**Identifying a crystal with a prescribed mean nearest-neighbour distance among crystals that contain oxygen**

This section searches 10 crystals that contain oxygen for one whose mean nearest-neighbour distance equals 2.29 Å, allowing a deviation of 0.02 Å. Each candidate is calculated separately in MACE with MACE-MPA-0. The table below gives the mean atomic mass of the candidates, known before the search begins.

```
candidate                  mean atomic mass (u)
TiAl2GaO6 (R3)                               27
ScAl3Ga4O12 (P1)                             30
NaClO4 (F-43m)                               20
SrSi2PbO6 (P4/mmm)                           45
W2TeO9 (P-3m1)                               53
ZrCdO3 (cubic perovskite)                    50
Li2ZrSiO5 (P4/nmm)                           24
MgTaNbO6 (P-42_1m)                           44
MgZn2CdO4 (P1)                               41
Ba2SnPbO6 (Fm-3m)                            70
```

Earlier results for crystals that contain oxygen show that those with a higher mean atomic mass mostly also have a larger mean nearest-neighbour distance. This tendency guides the choice of candidates here.

1. For Li2ZrSiO5, the first crystal considered, the mean nearest-neighbour distance comes out as 1.82 Å.
2. The result is below the target, which points to a crystal with a higher mean atomic mass. For Ba2SnPbO6, with a mean atomic mass of 70 u, the value obtained is 2.28 Å.

The deviation from the target lies within the tolerance. This crystal is accordingly the one sought, found after two runs.